This search looks for the number of layers that brings the minimum direct gap of WSe2 (P6_3/mmc) to 1.601 eV within 0.002 eV. All runs use PBE in FLEUR. All calculations start from structures previously relaxed with PBE+D3(BJ). The available settings were limited to 1, 2, 3 and 4 layers.

A first run is made at 4 layers and gives 1.594 eV. A value below the target came from the very first run, which used an extreme setting. Only the settings on the opposite side are left, and 2 layers is tried next, giving 1.627 eV. Between 2 layers and 4 layers the value crosses the target. The next run, at 3 layers, gives 1.600 eV. This is within the tolerance, and the search ends after three runs.